## Choosing the biaxial strain in the (0001) plane at which ZrS2 (CdI2 type) attains a required band gap

At which biaxial strain in the (0001) plane does the band gap of ZrS2 (CdI2 type) reach 0.41 eV, to within 0.01 eV? Calculations with PBEsol in SIESTA are used to find out. Before these calculations, the structures were relaxed with PBE+D3(BJ). The choice of settings is limited to -2.4, -1.6, -0.8 and 0 %, and no further values can be calculated.

The search starts at -0.8 %. The result there is 0.51 eV. That is too high, and one run does not show which way to go, so a second run is made at -1.6 %. It gives 0.46 eV. A straight line through the last two runs reaches the target at about -2.40 %. The nearest available setting is -2.4 %, which gives 0.41 eV. The result falls within the tolerance, so no further runs are needed. In all, three runs were made.